# Tuning the minimum direct gap of HfTi3O8 (Cm) through the biaxial strain in the (001) plane

Calculations with r2SCAN in the unnamed plane-wave code are used to find the biaxial strain in the (001) plane at which the minimum direct gap of HfTi3O8 (Cm) comes to 2.942 eV, within 0.005 eV. All geometries had first been relaxed with PBEsol, a different method from the one used here. The available runs cover 0, +1.2, +2.4 and +3.6 % and nothing in between.

At 0 %, the first calculation yields 3.015 eV.

The search began at one boundary of the settings, where the value proved too high. Moving to the only side left, it tries +2.4 % and finds 2.912 eV.

The last two results, joined by a straight line, suggest about +1.7 %. At +1.2 %, the nearest setting on offer, the value is 2.944 eV.

This lies close enough to the target to end the search.